The aim is the strain along [1-100] under uniaxial stress giving CdSe (wurtzite) a uniaxial stress of -0.84 GPa, within 0.10 GPa, found by OFR2 calculations in VASP 6.6.1. The runs are restricted to -2.4, -1.2, +1.2 and +2.4 %.

Run one, at +1.2 %, gives 0.49 GPa. With the current value too high, the search moves to -1.2 %, because more stretching needs more tensile stress. This setting gives -0.47 GPa.

A linear estimate places the target at about -2.1 %. The run at the nearest setting, -2.4 %, yields -0.91 GPa. The result matches the target of -0.84 GPa within the tolerance, so the search ends after three runs.